### A screen of crystals of two elements for a chosen minimum direct gap

We sought, among 8 crystals of two elements, one with a minimum direct gap of 1.8 eV, within 0.2 eV. The minimum direct gap was calculated for one candidate at a time, using PBE0 in the unnamed code. The crystal structures used here had previously been relaxed with PBE+D3(BJ). The table below lists the known mean atomic mass of each candidate.

| candidate | mean atomic mass (u) |
|---|---|
| TiF4 (I4/mmm) | 24.77 |
| GeF4 (I4/mmm) | 29.72 |
| GaS (P-6m2) | 50.89 |
| PbF4 (I4/mmm) | 56.64 |
| SnF4 (I4/mmm) | 38.94 |
| GaSe (P-6m2) | 74.35 |
| GaTe (P-6m2) | 98.66 |
| WS2 (R3m) | 82.65 |

For crystals of two elements, earlier results indicate that the minimum direct gap is mostly smaller where the mean atomic mass is higher. This served as a guide in the search. For GaS, the first candidate, the calculated minimum direct gap is 3.3 eV. With the value above the target, we turned to GaSe, whose mean atomic mass is higher at 74.35 u, giving 2.3 eV. From the last two results, a straight line meets the target at a mean atomic mass of roughly 86.08 u. Among those left, WS2 is nearest with 82.65 u, and its result is 3.1 eV. Against the expected trend, WS2 moved the result further from the target. Since the mean atomic mass does not account for everything, we continued. Next, GaTe was chosen for its higher mean atomic mass of 98.66 u, since the previous value was too high. It yields 1.8 eV. This crystal is therefore the one sought, and the search ended after four runs.